## Finding a crystal with a given band gap among crystals that contain sulfur

Here is the question. Which of these 16 crystals that contain sulfur has a band gap of 1.94 eV, within 0.10 eV? We calculate the band gap one candidate at a time, with PBE0@PBE in GPAW. One point on the geometry. The structures come from an earlier relaxation with PBE.

Each candidate comes with a known mean atomic mass. The table shows these values.

```
candidate	structure	mean atomic mass (u)
Cd2TeS	P-4m2	96.12
ZnS	P6_3mc	48.72
Mg3Cd3Se5S	P31m	69.76
Zn2SO	P-4m2	44.70
Cd2SeSO8	Amm2	38.65
Mg3SnPb2Se3S3	Cm	78.26
Pb8Te3Se3S2	Pm	146.34
ZnCdHgS3	P3m1	79.09
MgAl2S4	spinel	29.50
Zn2SeS	P6_3mc	60.45
Mg3Cd3SeS5	P31m	54.12
MoSO	half-Heusler	48.00
Zn3CdSeS3	Cm	60.46
ZnS	zinc blende	48.72
ZnCd2SeS2	P3m1	72.22
SrCaTeS	R3m	71.84
```

Earlier results give us a hint for crystals that contain sulfur. Those with a higher mean atomic mass mostly have a smaller band gap. We let this guide the choice.

The first candidate is Zn3CdSeS3. Its band gap comes out at 3.19 eV. Above target. We go to Cd2TeS, with its higher mean atomic mass of 96.12 u, and get 1.90 eV. This meets 1.94 eV within the tolerance. So the search has found its crystal.